Setting the thickness of a film with (110) faces so that AlSb (zinc blende) has the required band gap

We seek the thickness of a film with (110) faces at which AlSb (zinc blende) has a band gap of 0.93 eV (tolerance 0.04 eV). The band gap is calculated with r2SCAN, using VASP. Before these calculations, the structures were relaxed with PBE. The available settings are 6.6, 11, 15.4 and 19.8 Å. Runs cannot be performed anywhere else.

Starting at 6.6 Å, the calculation gives 0.21 eV. Since the first run was already at an end of the range and came out too low, all remaining settings lie on one side. 15.4 Å is next and gives 0.83 eV. The step was in the correct direction yet fell short, so we move further, to 19.8 Å, and obtain 0.92 eV. This falls within the tolerance, which ends the search.

All the runs mentioned so far are given in the table below, in the order of calculation.

```
thickness (Å)	band gap (eV)
6.6	0.21
15.4	0.83
19.8	0.92
```